At what biaxial strain in the (100) plane is the minimum direct gap of MgZnSe2 (P-4m2) equal to 2.754 eV, within 0.003 eV? LAK calculations in VASP give the answer. Runs are possible only at the following settings: -0.5, 0, +0.5 and +1 %.

At +1 % the result is 2.636 eV. Starting at the extreme setting left a value that is too low. Every remaining setting lies on one side. The next run uses +0.5 % and gives 2.694 eV.

The last two results, joined by a straight line, hit the target at about -0.02 %. A run at 0 %, the nearest setting, gives 2.745 eV. Right direction, too short a step. The next run goes on to -0.5 % and gives 2.759 eV. The search ends without a match. The target of 2.754 eV falls between the results for -0.5 % and 0 %, which are adjacent settings, and both miss the tolerance. -0.5 % comes closest at 2.759 eV. Linear interpolation puts the target near -0.32 %.